## Search over pressure for a target volume per atom of ZnS (zinc blende)

At which pressure does the volume per atom of ZnS (zinc blende) reach 19.26 Å³, within 0.10 Å³? This is determined by calculations with PBE in the unnamed plane-wave code. Runs are possible only at the following settings: -2, -1, 0, 0.9, 2.1, 4.5, 22.5 and 30 GPa.

A first run at 22.5 GPa gives 16.42 Å³. Result so far: too low. It is known that pressure lowers the volume per atom. Accordingly, 4.5 GPa was run next and gave 19.05 Å³.

A straight line through the last two runs reaches the target at about 3.06 GPa. The nearest available setting, 2.1 GPa, gives 19.60 Å³. The target of 19.26 Å³ is bracketed by the results for 2.1 GPa and 4.5 GPa, and these settings are neighbours, but both results are outside the tolerance. The search therefore ends without a setting. The closest result is 19.05 Å³, obtained with 4.5 GPa. A straight line between the two results gives about 3.58 GPa.